Using GFN1-xTB in tblite, the biaxial strain in the (100) plane was adjusted from run to run to bring the in-plane stress of Si4Ge3Sn (Pm) to -1.1 GPa, within 0.2 GPa. The available settings are limited to -1.5, -0.75, +0.75 and +1.5 %.

The search begins at +1.5 %, which yields 2.2 GPa.

The current value is too high, and more stretching needs more tensile stress. The search therefore continued with -0.75 %, which produced -1.2 GPa.

The result falls within the tolerance, which completes the search.

Between the runs, an interpolated estimate for exactly -1.1 GPa is -0.684 %.